Calculations with rVV10 in the unnamed plane-wave code are used to find the pressure at which MgCd3Sn2O6 (P4mm) has a volume per atom of 14.586 Å³, within 0.100 Å³. Only the settings 0, 1.5, 3 and 6 GPa are supported for runs.

The first run, at 0 GPa, gives 16.843 Å³. It is known that pressure lowers the volume per atom. As the value so far is too high, 1.5 GPa is the appropriate next setting. It yields 16.005 Å³. The last two runs define a straight line that meets the target at about 4.0 GPa. The nearest possible setting, 3 GPa, yields 15.419 Å³. A straight line through the last two runs reaches the target at about 5.1 GPa. The nearest available setting is 6 GPa, which gives 14.586 Å³. With this result inside the tolerance, the workflow finishes after four runs.